Task: among 13 crystals of space group Immm that contain carbon, locate one whose formation energy lies within 0.070 eV/atom of -0.933 eV/atom. Each candidate gets its own PBEsol calculation in GPAW. The mean nearest-neighbour distances of the candidates come from earlier calculations and are listed below.

| candidate | mean nearest-neighbour distance (Å) |
|---|---|
| PbC3O8 | 1.505 |
| Ta2NbC3 | 2.216 |
| HfTa2C3 | 2.236 |
| Zr2Nb3CN4 | 2.204 |
| Hf4TiC5 | 2.262 |
| Ta2NbV2C5 | 2.152 |
| TiTa2C3 | 2.186 |
| HfV2C3 | 2.109 |
| Hf2Nb3CN4 | 2.202 |
| Hf4WC5 | 2.256 |
| Hf2TaC3 | 2.260 |
| Sc3CoC4 | 1.860 |
| Zn3FeC4 | 1.760 |

The choice follows a trend from earlier results: in crystals of space group Immm that contain carbon, the mean nearest-neighbour distance and formation energy mostly move in opposite directions, so a larger mean nearest-neighbour distance points to a lower formation energy. We start with Ta2NbV2C5 and get -0.547 eV/atom. That is too high, so we move to a crystal with a larger mean nearest-neighbour distance: Hf4TiC5, at 2.262 Å. It gives -0.944 eV/atom. This crystal fits -0.933 eV/atom, so the search closes after two runs.